# Search over biaxial strain in the (001) plane for a set mean nearest-neighbour distance in Ba2ZrTiO6 (Amm2)

The aim is to find the biaxial strain in the (001) plane at which the mean nearest-neighbour distance of Ba2ZrTiO6 (Amm2) reaches 2.1287 Å, to within 0.0005 Å. Calculations with PET-OMAD-S in UPET 0.3.1 are used for this. No settings other than 0, +1, +2 and +3 % are available for calculation.

A first run at 0 % yields 2.1192 Å. With the result too low and given that stretching a crystal usually moves its atoms apart, the search moves to +2 %: 2.1260 Å. The straight line through the two most recent runs meets the target at about +2.8 %. At +3 %, the nearest setting, the result is 2.1290 Å. That meets the target of 2.1287 Å within the tolerance, and the search stops after three runs.

For reference, the runs are tabulated here in the sequence in which they were made.

| strain (%) | mean nearest-neighbour distance (Å) |
|---|---|
| 0 | 2.1192 |
| 2 | 2.1260 |
| 3 | 2.1290 |